One by one, 9 crystals of space group Fmm2 that contain chlorine are calculated with PBE+D3(BJ) in GPAW, with the goal of finding a formation energy of -1.0981 eV/atom within 0.0400 eV/atom. Each candidate's mean atomic mass, known beforehand, appears in the table below.

```
candidate     mean atomic mass (u)
Cs2Ag2Br3Cl3                    83
TiCu2P2Cl2                      44
Cs2Au2Br3Cl3                   101
Cs2Cu2Br3Cl3                    74
Cd2Br3Cl                        83
Cu2SiP2Cl2                      41
Cd2BrCl3                        69
Cu2PbP2Cl2                      67
Cu2SnP2Cl2                      54
```

Earlier results give a useful pointer here: among crystals of space group Fmm2 that contain chlorine, those with a higher mean atomic mass tend, in most cases, to have a lower formation energy.

For TiCu2P2Cl2, the first candidate, the calculated formation energy is -0.4012 eV/atom. As the value is too high, the next candidate should have a higher mean atomic mass. For Cd2BrCl3, with 69 u, the calculation gives -1.0981 eV/atom. Since this result falls within the tolerance, this is the crystal that was sought, found after two runs.